The goal is to find the biaxial strain in the (001) plane at which the volume per atom for SiO2 (rutile) comes to 8.21 Å³, within 0.04 Å³. I ran PBEsol calculations in VASP at several settings. For reference, the setup only allows runs at -3, -1.5, 0, +1.5 and +3 %.

First run: 0 %, giving 7.87 Å³. The value so far is too low. Since stretching a crystal usually gives it more volume, the next setting to try is +3 %, which gave 8.23 Å³. This one is inside the tolerance, which ends the search. Between the calculated settings, interpolation puts exactly 8.21 Å³ at around +2.83 %.